# Biaxial strain in the (001) plane as a means of setting the strain normal to the plane of NbWMo2 (Pm)

At which biaxial strain in the (001) plane does the strain normal to the plane of NbWMo2 (Pm) reach 2.41 %, within 0.20 %? This was determined by PET-OMAD-S calculations in UPET. The available settings are limited to -2, -1, +1 and +2 %.

The first run, at +2 %, gives −2.01 %. The result up to this point is too low. Given that a crystal that is stretched in a plane usually gets thinner across it, the setting +1 % is taken next, and it gives −1.05 %. Fitting a straight line to the two most recent points suggests about −2.6 %. The closest setting that can be used is −2 %, where the result is 2.38 %. As this lies within the tolerance around the target value, 2.41 %, the search stops here after three runs.